Search over biaxial strain in the (001) plane for a wanted strain normal to the plane of Sr2HfRuO6 (P4/mbm)

For Sr2HfRuO6 (P4/mbm), the biaxial strain in the (001) plane was sought at which the strain normal to the plane equals 0.6 %, within 0.1 %. The answer was obtained from r2SCAN calculations in VASP. Only -2, -1, +1 and +2 % are available as settings for these runs.

The first run, at -2 %, gave 1.2 %. The run so far gave a value that is too high, and a crystal that is stretched in a plane usually gets thinner across it. This points towards +1 %, which was run next and gave -0.6 %. A linear estimate from the last two runs puts the target at about -1.0 %, so the nearest setting available, -1 %, was used next. It gave 0.6 %. This agrees with the target of 0.6 % within the tolerance. In total, three runs were made.